## The pressure at which Cs2AuBiBr6 (P4/mmm) attains a given density

The task is to find the pressure that brings the density of Cs2AuBiBr6 (P4/mmm) to 5.77 g/cm³, within 0.03 g/cm³, with WC calculations in SIESTA. Runs could be performed at 0, 1, 2, 3 and 4 GPa and at no other settings.

The initial run at 4 GPa yields 5.90 g/cm³. It is known that pressure raises the density. As the current value is too high, the next run uses 2 GPa and gives 5.62 g/cm³. By a linear estimate from the last two runs, the target lies at about 3.1 GPa. The nearest setting, 3 GPa, yields 5.76 g/cm³. This lies within the tolerance, and the search ends after three runs.